The question is which of 12 crystals that contain aluminium has an elastic constant C44 of 22.71 GPa, within 5.00 GPa. I calculated the elastic constant C44 one candidate at a time with PET-MAD-S 1.6 in UPET 0.3.1. Earlier calculations give the formation energy of each candidate, listed in the table below.

```
candidate      structure  formation energy (eV/atom)
LuAl3C3         P6_3/mmc                       -0.51
Al5Sb2As2P           R3m                       -0.44
LaAl3C3         P6_3/mmc                       -0.31
AlSb            wurtzite                       -0.26
ZnAl4Pd             R-3m                       -0.35
Al6P5N              P31m                       -0.78
V6AlSiC4           P-6m2                       -0.63
ZrAl2        cubic Laves                       -0.62
Al5Sb3As2            R3m                       -0.36
TiTaAl2           P4/mmm                       -0.37
Al4PN3             P-43m                       -1.13
Al12CuAgIr2         P3m1                       -0.32
```

For crystals that contain aluminium, earlier results show that those with a higher formation energy mostly have a lower elastic constant C44, so I used that to guide the choice.

I started with LuAl3C3, which gives 151.06 GPa. This is too high, so a crystal with a higher formation energy is next: AlSb, with -0.26 eV/atom. It gives 21.38 GPa. So this crystal is the answer, after two runs.